Here I try to find, out of 10 crystals that contain zirconium, one whose shear modulus is 64.3 GPa within 4.0 GPa. Each candidate is calculated separately with PET-MAD-S 1.6 in UPET.

From earlier calculations, I already have the formation energy for every candidate:

```json
[
  {"candidate": "ZrHfIn3Au3", "structure": "Fmm2", "formation energy (eV/atom)": -0.35},
  {"candidate": "Sc4Zr2VTe2", "structure": "Amm2", "formation energy (eV/atom)": -0.62},
  {"candidate": "ZrN", "structure": "rock salt", "formation energy (eV/atom)": -1.98},
  {"candidate": "Zr2GeSn2C3", "structure": "Cmm2", "formation energy (eV/atom)": 0.34},
  {"candidate": "ZrHfTiN3", "structure": "Imm2", "formation energy (eV/atom)": -1.94},
  {"candidate": "Zr4Al2SbP", "structure": "Pm", "formation energy (eV/atom)": -0.81},
  {"candidate": "ZrHf4N5", "structure": "I4/mmm", "formation energy (eV/atom)": -1.92},
  {"candidate": "ScZr5VTe2", "structure": "Amm2", "formation energy (eV/atom)": -0.52},
  {"candidate": "ZrNb4C2N3", "structure": "R3m", "formation energy (eV/atom)": -1.11},
  {"candidate": "ZrHf2W3N6", "structure": "P3", "formation energy (eV/atom)": -1.07}
]
```

I chose candidates with this in mind: among crystals that contain zirconium, earlier results show that the shear modulus is mostly lower where the formation energy is higher.

For ZrHf4N5, the first candidate, I get 131.8 GPa. That is too high, so I take a crystal with a higher formation energy next: Zr4Al2SbP, with -0.81 eV/atom. It gives 66.4 GPa. It matches the target of 64.3 GPa, so the search ends with this crystal.